The target is an effective hole mass of 0.12 mₑ for RbPbBr3 (cubic perovskite), with a tolerance of 0.01 mₑ. The setting varied is the pressure. Each run uses PBE in GPAW. Calculations are available only at 0, 2, 4 and 6 GPa.

A first calculation at 0 GPa yields 0.17 mₑ. The first run used an extreme setting. Its value was too high. Only settings on one side remain. The next run uses 4 GPa. It gives 0.09 mₑ.

The straight line through the last two points gives 2.5 GPa. The nearest possible setting is 2 GPa. There the value is 0.12 mₑ. This value is close enough to the target. The search is complete.

For reference, the following table gives every run in the order in which it was made.

```
pressure (GPa),hole mass (mₑ)
0,0.17
4,0.09
2,0.12
```